The goal is a volume per atom of 26.5 Å³, within 0.1 Å³, for AlGaSbAs (R3m), and the setting we vary is the biaxial strain in the (0001) plane. All runs use PET-OMAD-S in UPET 0.3.1. The calculations can only be carried out at 0, +0.8, +1.6 and +2.4 %, so the answer has to come from among these settings.

A first run at +2.4 % comes out at 26.8 Å³. Our current value is too high. Physics points the way here: stretching a crystal usually gives it more volume. Following that, we moved to +1.6 % and obtained 26.5 Å³. This meets the tolerance, and the search is finished.